Search over biaxial strain in the (11-20) plane for a target volume per atom in Ge5SnN8 (R-3m)

This record follows a search for the biaxial strain in the (11-20) plane that brings the volume per atom of Ge5SnN8 (R-3m) to 10.227 Å³, within 0.020 Å³. All runs used r2SCAN in VASP. Results can be looked up for the settings -2.4, -1.6, -0.8 and 0 %, but not for any intermediate setting.

At 0 %, the first run gives 10.489 Å³. Given that the value is too high and that stretching a crystal usually gives it more volume, the appropriate next setting is -1.6 %. It yields 10.231 Å³. Since this is within the tolerance, the search is complete.